This section describes a search among 9 crystals of three elements for one whose formation energy equals -2.092 eV/atom, within 0.100 eV/atom. Each candidate is calculated individually with PBE in the unnamed code.

Each candidate is listed below together with its mean atomic mass, which is already known.

\begin{tabular}{lrr}
\hline
candidate & structure & mean atomic mass (u) \\
\hline
Hg3TeS2 & P3m1 & 132 \\
Zr2N2O & C2/m & 45 \\
LiScO2 & P6\_3/mmc & 21 \\
Ba3SrSi8 & R32 & 60 \\
YGa2N3 & P3m1 & 45 \\
Ni3CuSn2 & P-6m2 & 80 \\
TaAlO4 & P-4m2 & 45 \\
NbPO4 & Cmcm & 31 \\
TaVO4 & Cmc2\_1 & 49 \\
\hline
\end{tabular}

For crystals of three elements, previous results indicate that the formation energy is mostly higher where the mean atomic mass is higher. The next candidate is chosen on this basis.

1. For YGa2N3, the first crystal considered, the calculation gives -0.608 eV/atom.
2. Since the result exceeds the target, the next candidate should have a lower mean atomic mass. LiScO2, at 21 u, is selected and yields -2.846 eV/atom.
3. On a linear estimate from the last two results, the target corresponds to a mean atomic mass of about 29 u. The candidate nearest to this is NbPO4, at 31 u, and the calculation gives -2.154 eV/atom.

The value agrees with the target of -2.092 eV/atom within the tolerance, so this crystal is the one being looked for.